We want the share of K replaced by Cs at which KH (rock salt) has a volume per atom of 30.934 Å³. A deviation of up to 0.400 Å³ is acceptable. The calculations use PBEsol in VASP. Runs are possible only at the settings 0, 25, 50, 75 and 100 %.

At 50 %, the calculation gives 27.151 Å³.
That is too low. A single point does not show the trend. A run at 75 % gives 29.056 Å³.
From the last two points, a straight line predicts the target at roughly 100 %. We choose 100 %, which is closest. The result is 30.661 Å³.
The value matches the target within the tolerance. The search is complete after three runs.

The table below lists all runs described above. They appear in the order in which they were made.

| share replaced (%) | volume per atom (Å³) |
|---|---|
| 50 | 27.151 |
| 75 | 29.056 |
| 100 | 30.661 |